## Searching crystals of space group Imm2 for a target Young's modulus

Among 12 crystals of space group Imm2, we look for one with a Young's modulus of 127 GPa within 6 GPa, calculating the Young's modulus with PET-OMat-S in UPET 0.3.1 for one candidate at a time. For each candidate, the mean nearest-neighbour distance is already known from earlier calculations:

```
candidate,mean nearest-neighbour distance (Å)
Li2GeTe3,2.650
Ti3MoN2,2.034
Mn2HgS3,2.452
Al5AsP3N,2.273
GaB2Sb2As,2.229
Si9Sn,2.383
VNiCu,2.511
In5As3P2,2.614
Al2GaIn2Sb5,2.731
ZnCd2Hg2S5,2.518
ZnHg2Te3,2.749
AlGa2As2P,2.423
```

The choice follows a trend from earlier results for crystals of space group Imm2: where the mean nearest-neighbour distance is larger, the Young's modulus is mostly lower.

We begin with In5As3P2, which gives 72 GPa. Since the result is too low, the next candidate has a smaller mean nearest-neighbour distance. We choose AlGa2As2P (2.423 Å) and obtain 103 GPa. A straight line through the last two results puts the target at a mean nearest-neighbour distance of about 2.275 Å. Of the remaining candidates, Al5AsP3N comes closest, with 2.273 Å, and gives 124 GPa. This crystal meets the target of 127 GPa, and the search stops.